For CdO (rock salt), which pressure gives a volume per atom of 12.423 Å³, within 0.030 Å³? Each run is a PBEsol calculation in the unnamed plane-wave code. Only the following settings are available: 0, 2, 4, 6 and 8 GPa.

A first calculation at 0 GPa yields 12.897 Å³. Because pressure lowers the volume per atom and the current value is too high, the next setting to try is 4 GPa. This yields 12.567 Å³. The last two runs define a straight line. It hits the target near 5.7 GPa. The run at 6 GPa, the nearest setting, gives 12.420 Å³. The value 12.420 Å³ at 6 GPa is within tolerance. The search ends after three runs.